Among 8 crystals of space group C222 that contain oxygen, one with a band gap of 6.35 eV, within 0.08 eV, is sought. Candidates are calculated one at a time with r2SCAN+rVV10 in VASP. The structures used here had earlier been relaxed with PBE.

Each candidate comes with a known mean atomic mass:

| candidate | mean atomic mass (u) |
|---|---|
| Hf2GeO6 | 58 |
| Zr2HfTiO8 | 45 |
| TiSi2O6 | 22 |
| ZrSi2O6 | 27 |
| Si2SnO6 | 30 |
| Hf3TiO8 | 59 |
| ZrHfTi2O8 | 41 |
| Si2CO6 | 18 |

Earlier results for crystals of space group C222 that contain oxygen show that those with a higher mean atomic mass mostly have a smaller band gap, and this guides the choice.

The first candidate is ZrSi2O6, and its band gap comes out as 5.40 eV. Too low, so the search moves to a lower mean atomic mass. Si2CO6, at 18 u, gives 6.40 eV. This crystal meets the target within the tolerance, which ends the search.